### The band gap of AgGaS2 (I-42d) as a function of thickness of a film with (110) faces

To determine the thickness of a film with (110) faces that gives AgGaS2 (I-42d) a band gap of 1.80 eV (within 0.02 eV), I performed calculations with PBE+D3(BJ) in SIESTA. Before these calculations, I relaxed the structures with a different method, r2SCAN. Calculations are available only at the following settings: 6, 10, 14 and 18 Å.

The run at 10 Å, with which I began, gives 1.90 eV.

Being above the target, this result calls for a second run to establish the direction. At 18 Å I obtain 1.67 eV.

The target thus lies between the results at 10 Å and 18 Å, so I tried 14 Å, which lies between them. It gives 1.79 eV.

With this result inside the tolerance, no further runs are needed. The search took three runs.